The question is which of 12 crystals that contain magnesium has a bulk modulus of 39.0 GPa, within 4.0 GPa. We calculate the bulk modulus for one candidate at a time, with MACE-MPA-0 in MACE.

Previous calculations provide the mean nearest-neighbour distance of all candidates, and we summarise them in the table that follows.

```
candidate,structure,mean nearest-neighbour distance (Å)
Mg6CoNi2,P2,2.65
RbYMg4As4,P2/m,2.74
MgZnCd2Te2Se2,P1,2.62
CaMgHf2P4,P4/mmm,2.66
MgZnHg2Se4,Pmm2,2.61
Mg6ZnCdO8,C2/m,2.13
MgZn2CdS4,P3m1,2.41
MgSc4ZnO8,F-43m,2.07
Mg2ZrTiO6,R3,1.99
Mg2Sc6N,Fm-3m,2.46
MgSiAsP,I2_12_12_1,2.37
MgZnSe2,Pmc2_1,2.52
```

To guide the choice, we rely on a trend seen in earlier results for crystals that contain magnesium: where the mean nearest-neighbour distance is larger, the bulk modulus is mostly lower.

1. The first calculation, for MgZnSe2, gives 49.2 GPa.
2. That is too high, so a crystal with a larger mean nearest-neighbour distance is next: MgZnCd2Te2Se2, with a mean nearest-neighbour distance of 2.62 Å. It gives 40.5 GPa.

This crystal is therefore the one we were looking for, and the search ends after two runs.